## Screening crystals that contain sodium for a target maximum zone-centre phonon frequency without LO shift

Among 13 crystals that contain sodium, one with a maximum zone-centre phonon frequency without LO shift of 599.0 cm⁻¹, within 20.0 cm⁻¹, is sought. Calculations use LDA in SIESTA, one candidate per run. For each candidate, the bulk modulus is available from earlier calculations. The values are as follows.

| candidate | bulk modulus (GPa) |
|---|---|
| NaLi2Pb (Heusler) | 28 |
| NaBiO3 (R3c) | 103 |
| CsNa2Bi (Heusler) | 20 |
| CsNa2As (Heusler) | 24 |
| NaCaP (P-62m) | 50 |
| NaGe2 (CdI2 type) | 37 |
| NaTaO2 (P6_3/mmc) | 183 |
| NaAlGe (half-Heusler) | 53 |
| NaLiCl2 (P4/mmm) | 35 |
| NaLi5P2 (P3m1) | 40 |
| NaAg2 (cubic Laves) | 67 |
| NaLi5As2 (P3m1) | 37 |
| Na2Li2TeSe (R3m) | 29 |

Earlier results for crystals that contain sodium mostly pair a higher bulk modulus with a higher maximum zone-centre phonon frequency without LO shift. The next candidate is chosen on that basis.

First run: NaAlGe, giving 279.2 cm⁻¹. NaBiO3 follows, chosen for its higher bulk modulus of 103 GPa. Result: 604.0 cm⁻¹. That meets the target within the tolerance. This crystal is the one sought, and the search ends here.